Sought: a crystal among 11 crystals that contain niobium with a band gap of 2.20 eV, to within 0.09 eV. Calculations use AM05 in Quantum ESPRESSO 7.5, one candidate after another. The calculations start from structures already relaxed with PBE. Each candidate comes with a known mean atomic mass:

| candidate | structure | mean atomic mass (u) |
|---|---|---|
| YNbO4 | P-4m2 | 40.97 |
| Zr2HfTi4NbSi8 | Pmm2 | 54.37 |
| TaNb3N4 | Pmm2 | 64.46 |
| LaNbO4 | P-4m2 | 49.30 |
| TaNbP2 | Imm2 | 83.95 |
| ScNbO4 | P-4m2 | 33.64 |
| Nb2CN | P4/nmm | 52.96 |
| NbAlO4 | P-4m2 | 30.65 |
| Li2NbVO6 | Amm2 | 25.37 |
| Ti2NbCN2 | P3m1 | 38.11 |
| TiNbPb2O6 | P4/mmm | 65.12 |

Within crystals that contain niobium, mean atomic mass and band gap mostly move in opposite directions in earlier results, with a higher mean atomic mass giving a smaller band gap. This guides which candidate comes next. The first candidate is ScNbO4, and its band gap comes out as 1.85 eV. The result is too low. Next is Li2NbVO6, whose mean atomic mass is lower at 25.37 u, and it gives 2.19 eV. This crystal meets the target within the tolerance, which ends the search.